Target: mean nearest-neighbour distance of MnCoRh6 (P-6m2) equal to 2.6366 Å (tolerance 0.0020 Å). Varied: strain along [1-100] under uniaxial stress. Method: MACE-MPA-0, MACE 0.3.16. Calculations are available only at -3.6, -2.4, -1.2 and 0 %.

At 0 %, the first calculation yields 2.6603 Å. -1.2 % is chosen next. The value so far is too high, and stretching a crystal usually moves its atoms apart. The run with -1.2 % gives 2.6529 Å. The last two runs, joined by a straight line, give an estimate of -3.8 %. At -3.6 %, the nearest setting available, the result is 2.6166 Å. A straight line through the last two runs reaches the target at about -2.3 %. The nearest available setting is -2.4 %, which gives 2.6361 Å. That lies within the tolerance, so no further runs are made.